Among 9 crystals that contain magnesium, the one with a volume per atom of 22.212 Å³, within 0.500 Å³, is sought. Candidates are calculated one after another with PBE, using VASP 6.6.1.

The table below lists each candidate together with its mean atomic mass, which is already known.

\begin{tabular}{lrr}
\hline
candidate & structure & mean atomic mass (u) \\
\hline
Mg3PbTe2Se2 & R3m & 86.66 \\
LiLaMgP2 & Pmmm & 46.42 \\
MgCd5Se3S3 & P3m1 & 76.62 \\
Ba2Mg3MnCd4 & P4/nmm & 85.22 \\
MgIn2N2 & R-3m & 56.39 \\
MgZn2HgSe2S2 & P1 & 72.21 \\
Mg3Se2S & I-4m2 & 43.82 \\
Mg3MnAl9Si5 & P-62m & 28.40 \\
MgCd2WO6 & I4/m & 52.90 \\
\hline
\end{tabular}

Among crystals that contain magnesium, earlier calculations indicate that those with a higher mean atomic mass generally also have a larger volume per atom, and the selection was made on this basis.

1. The search begins with MgZn2HgSe2S2, which gives 24.194 Å³.
2. To lower the result, a candidate with a lower mean atomic mass is selected: MgCd2WO6 (52.90 u), giving 11.963 Å³.
3. This result is too low, so a crystal with a higher mean atomic mass is taken next: MgIn2N2, with 56.39 u. It gives 14.966 Å³.

The search ended without a result. On the evidence of the computed values and the rule that guided the selection, the sought crystal would have a mean atomic mass between 56.39 u and 72.21 u, but none of the remaining untried candidates falls within that range. The closest value obtained was that of MgZn2HgSe2S2, at 24.194 Å³.